### Searching among films with (0001) faces for a given work function

To find a work function of 4.193 eV, within 0.070 eV, among 11 films with (0001) faces, we calculate the work function of single candidates in turn, with PBEsol in CP2K. Earlier calculations have already provided the mean nearest-neighbour distance for all candidates. They are collected in the following table.

```
candidate        crystal structure                              film  mean nearest-neighbour distance (Å)
GeSnBr(0001)                     –  7 Å, H-capped, Br at the surface                                2.504
Ba5Sn6Pb9(0001)                  –           14 Å, Sn at the surface                                3.369
TaWGe4(0001)                     –             9 Å, W at the surface                                2.593
In3Cd(0001)               P6_3/mmc                            13.5 Å                                3.253
LuAl3(0001)               P6_3/mmc                             6.9 Å                                2.800
NbSi2(0001)                      –            9 Å, Nb at the surface                                2.574
Ti(0001)                    P6/mmm                             4.7 Å                                2.581
TaNbSi4(0001)                    –            9 Å, Ta at the surface                                2.586
PdRu(0001)                       –            9 Å, Pd at the surface                                2.631
Te(0001)                    P3_121                             4.0 Å                                2.638
Ba5Pb9Sb6(0001)                  –           14 Å, Sb at the surface                                3.357
```

Among films with (0001) faces, a larger mean nearest-neighbour distance has mostly gone together with a smaller work function in earlier results, and this guides our choice.

The first candidate is TaWGe4(0001), and its work function comes out as 4.788 eV. The result is above the target. We therefore try Te(0001), with a larger mean nearest-neighbour distance of 2.638 Å, and obtain 4.164 eV. That is close enough to the target of 4.193 eV, so this crystal is our answer.